Tuning the strain normal to the plane of Ga3SbAsP (P3m1) by biaxial strain in the (0001) plane

Runs with PBEsol in VASP are used to pin down the biaxial strain in the (0001) plane at which the strain normal to the plane of Ga3SbAsP (P3m1) equals -0.672 %, to within 0.070 %. Runs can only be done at -1.5, -0.75, +0.75 and +1.5 %. Nothing in between is available.

The first run, at +0.75 %, gives -0.349 %. Current result too high. Physically, a crystal that is stretched in a plane usually gets thinner across it. That points towards +1.5 %, which returns -0.691 %. That is within the tolerance of the target, so the search stops here after two runs.